We look for the biaxial strain in its plane at which the mean nearest-neighbour distance of ZrSnS4 (single layer) reaches 2.567 Å, within 0.001 Å, using PBE in VASP. Only the settings -1, -0.5, 0, +0.5 and +1 % are available for runs.

The first run, at 0 %, gives 2.572 Å. So far the result is too high. Given that stretching a crystal usually moves its atoms apart, -1 % is the natural next step, and it gives 2.563 Å. Drawing a straight line through the last two points puts the target near -0.56 %. We run the closest available setting, -0.5 %, and get 2.567 Å. This lies within the tolerance of the target, so the search ends after three runs.